Using PBE in GPAW, candidates among 12 crystals of three elements are calculated one by one until one has a maximum zone-centre phonon frequency without LO shift within 20.00 cm⁻¹ of 421.55 cm⁻¹.

For each candidate, earlier calculations provide the mean nearest-neighbour distance:

```
candidate     structure  mean nearest-neighbour distance (Å)
GaAgSi     half-Heusler                                2.652
In4As3P           P-43m                                2.625
Ga2CS               R3m                                2.106
GePb3Se4         P4/mmm                                2.961
TaNbC2           P4/mmm                                2.232
Ti2AlGa          P4/mmm                                2.814
AlGa2As3          I-4m2                                2.490
Al3As2P            Imm2                                2.421
NaMgAs           P4/nmm                                2.799
PbCO3               R3m                                1.550
Al6CuPt2          P-3m1                                2.546
ZnCuO2           P4/mmm                                2.145
```

Since earlier results for crystals of three elements mostly pair a larger mean nearest-neighbour distance with a lower maximum zone-centre phonon frequency without LO shift, this trend directs the search.

1. The first candidate is TaNbC2, with a maximum zone-centre phonon frequency without LO shift of 602.56 cm⁻¹.
2. Too high. Next is AlGa2As3, chosen for its larger mean nearest-neighbour distance of 2.490 Å, and it gives 362.63 cm⁻¹.
3. Next comes Al3As2P, whose mean nearest-neighbour distance of 2.421 Å is nearest to 2.427 Å, where a straight line through the last two results reaches the target. It gives 408.61 cm⁻¹.

That matches the target of 421.55 cm⁻¹, and the search stops after three runs.